### The band gap of MnS (wurtzite) as a function of pressure

For MnS (wurtzite), we search for the pressure that gives a band gap of 0.9 eV within 0.1 eV. The runs use PBEsol+DMFT in w2dynamics. The structures come from an earlier relaxation with PBEsol. The calculations assume a paramagnet at 600 K. Calculations are available only at 0, 1.5, 3, 4.5 and 6 GPa.

A first run at 0 GPa yields 1.4 eV.
The search began at an end of the available settings. That result exceeds the target. The next candidate is 1.5 GPa, on the only side left. It yields 1.2 eV.
Still short of the target. A run further on, at 4.5 GPa, yields 0.9 eV.
The run at 4.5 GPa gives 0.9 eV and meets the target.